Sought: the thickness of a film with (110) faces that gives InSb (zinc blende) a band gap of 0.541 eV, within 0.040 eV. All runs were made with WC in GPAW. The geometries were taken from an earlier relaxation with PBEsol. No settings other than 4.6, 9.2, 13.8 and 18.4 Å were considered in the calculations.

First, a run at 4.6 Å is performed, giving 1.115 eV.

A value that was too high was obtained in the first run, which used one of the two extreme settings. The remaining candidates all lay on one side, and 9.2 Å was taken next. The result was 0.773 eV.

The last step was in the right direction but insufficient, so the search is continued at 13.8 Å, where 0.557 eV is obtained.

The target 0.541 eV is thereby reached within the tolerance, and no further runs were made.